### Tuning the band gap of InCl (Cmcm) by thickness of a film with (001) faces

Using the unnamed code with r2SCAN, I looked for the thickness of a film with (001) faces at which the band gap of InCl (Cmcm) came to 1.765 eV, allowing a deviation of 0.020 eV. Runs were possible at 6.8, 11.3, 15.8 and 20.3 Å and at no other settings.

Starting at 11.3 Å, I got 1.998 eV.

The value was above the target, but a single run gave no direction, so I tried 6.8 Å as well. That gave 2.313 eV.

Wrong direction. The next run, at 15.8 Å on the other side, gave 1.813 eV.

The step was in the right direction but too small. Going further to 20.3 Å gave 1.760 eV.

The result was within the tolerance, which ended the search after four runs.

All runs mentioned so far are collected below in the order they were carried out.

| thickness (Å) | band gap (eV) |
|---|---|
| 11.3 | 1.998 |
| 6.8 | 2.313 |
| 15.8 | 1.813 |
| 20.3 | 1.760 |